# Finding the biaxial strain in the (001) plane that gives GeSnO4 (Cmmm) a wanted minimum direct gap

Using PBEsol in VASP, we calculate the minimum direct gap of GeSnO4 (Cmmm) at several values of the biaxial strain in the (001) plane until it reaches 0.91 eV, within 0.01 eV. Calculations are available only at -0.75, 0, +0.75 and +1.5 %, so the answer has to be chosen from among these settings.

We begin at 0 % and obtain 0.93 eV.

That lies above the target. To learn which way to move, we add a run at +0.75 %, which gives 0.86 eV. Although 0.91 eV falls between the results for the neighbouring settings 0 % and +0.75 %, neither of them comes within the tolerance, so the search ends without a match. Of the two, 0 % comes closest with 0.93 eV, and interpolating linearly between them puts the target near +0.21 %.